Choice of share of Sr replaced by Ca for a target longitudinal speed of sound in Sr2BrN (R-3m)

For Sr2BrN (R-3m) I look for the share of Sr replaced by Ca that brings the longitudinal speed of sound to 4.580 km/s within 0.060 km/s. The runs are PBEsol calculations done in VASP 6.6.1. Calculations can be done at 0, 25, 50, 75 and 100 % and at no other settings.

At 100 % the result is 5.578 km/s. I began at an extreme setting, and the value came out too high. That leaves the settings on a single side, and of these I take 75 % next. The result is 5.161 km/s. A straight line through the last two runs reaches the target at about 40 %. The nearest setting available is 50 %, which gives 4.868 km/s. From the last two runs, a straight line points to about 25 %. At 25 %, the nearest available setting, the result is 4.591 km/s. The result falls inside the tolerance, and I stop the search at this point.